## Finding a crystal with a set minimum direct gap among crystals of space group P6_3mc that contain nitrogen

The task is to pick out, from 10 crystals of space group P6_3mc that contain nitrogen, a crystal whose minimum direct gap is 2.1 eV within 0.2 eV. Candidates are run one after another with PBE in CP2K 2026.2.

The mean atomic mass of each candidate is already known:

```json
[
  {"candidate": "Al2GaN3", "mean atomic mass (u)": 27.6},
  {"candidate": "Ga2InN3", "mean atomic mass (u)": 49.4},
  {"candidate": "ScGa2N3", "mean atomic mass (u)": 37.7},
  {"candidate": "AlNO4", "mean atomic mass (u)": 17.5},
  {"candidate": "AlIn2N3", "mean atomic mass (u)": 49.8},
  {"candidate": "Al2InN3", "mean atomic mass (u)": 35.1},
  {"candidate": "LiCSN", "mean atomic mass (u)": 16.3},
  {"candidate": "ScAl2N3", "mean atomic mass (u)": 23.5},
  {"candidate": "Y2AlN3", "mean atomic mass (u)": 41.1},
  {"candidate": "Al2BN3", "mean atomic mass (u)": 17.8}
]
```

For crystals of space group P6_3mc that contain nitrogen, a higher mean atomic mass has mostly gone with a smaller minimum direct gap in earlier results. This guides the choice here.

First candidate: AlIn2N3, minimum direct gap 0.4 eV.

Too low, so next a crystal with a lower mean atomic mass: ScGa2N3 (mean atomic mass 37.7 u), which gives 2.1 eV.

Match found: this is the crystal that was looked for. Search closed.